## A survey of crystals of space group R-3c that contain oxygen for a chosen linear thermal expansion coefficient at 300 K

The aim is to identify one of 9 crystals of space group R-3c that contain oxygen with a linear thermal expansion coefficient at 300 K of 5.1 ×10⁻⁶/K, accurate to 1.0 ×10⁻⁶/K, and PBEsol calculations in Quantum ESPRESSO are carried out candidate by candidate.

The table below lists the bulk modulus of each candidate, taken from earlier calculations.

```
candidate  bulk modulus (GPa)
CaSiO3                     77
NaNO3                      29
ZnCO3                     131
La2O3                     107
MgCO3                     112
CdCO3                     103
LiNO3                      44
In2O3                     167
Al2O3                     243
```

For crystals of space group R-3c that contain oxygen, earlier results show that the bulk modulus and the linear thermal expansion coefficient at 300 K mostly move in opposite directions, with a higher bulk modulus usually coinciding with a smaller linear thermal expansion coefficient at 300 K, and the search made use of this. Calculated first, LiNO3 has a linear thermal expansion coefficient at 300 K of 39.2 ×10⁻⁶/K. Too high a result leads next to In2O3, whose bulk modulus of 167 GPa is higher, and the calculation gives 6.2 ×10⁻⁶/K. As the result exceeds the target, the search turns to a crystal with a higher bulk modulus, namely Al2O3 (243 GPa), and obtains 5.7 ×10⁻⁶/K. The crystal thus satisfies the requirement, and the search concluded after three runs.